The question is which of 14 crystals that contain zinc has an effective electron mass of 0.34 mₑ, within 0.01 mₑ. The effective electron mass is calculated for one candidate at a time with GLLB-SC in GPAW 26.7.0. Prior to these calculations, the structures were relaxed with PBEsol. The band gap of each candidate, known from earlier calculations, is listed in the table below.

| candidate | structure | band gap (eV) |
|---|---|---|
| Mg5ZnO6 | C2/m | 6.35 |
| MgZnHgS3 | P3m1 | 2.12 |
| ZnGeO3 | R-3 | 4.43 |
| Zn2Cd4Te5Se | Pmm2 | 1.41 |
| BaZn2P2 | P-3m1 | 1.19 |
| Zn3Cd3SeS5 | P3m1 | 2.39 |
| MgZnSe2 | R-3m | 1.22 |
| Mg3ZnCd2Se6 | P1 | 2.94 |
| CdZnS2 | P6_3mc | 2.68 |
| MgZnCd2TeS3 | P1 | 2.81 |
| Zn3CdTe4 | P-43m | 1.80 |
| ZnAlGaO4 | Imma | 5.59 |
| ZnTe | P6_3mc | 2.12 |
| Zn4SeS3 | P3m1 | 2.90 |

Previous calculations on crystals that contain zinc mostly show a larger effective electron mass for those with a larger band gap. The search was guided accordingly.

A first calculation for MgZnHgS3 yields 0.19 mₑ.

With the result below the target, ZnGeO3 is calculated next, as its band gap of 4.43 eV is larger. This yields 0.27 mₑ.

The value lies below the target, and a candidate with a larger band gap is taken: ZnAlGaO4 (5.59 eV), which gives 0.34 mₑ.

This crystal is therefore the one that was sought, and the search ends after three runs.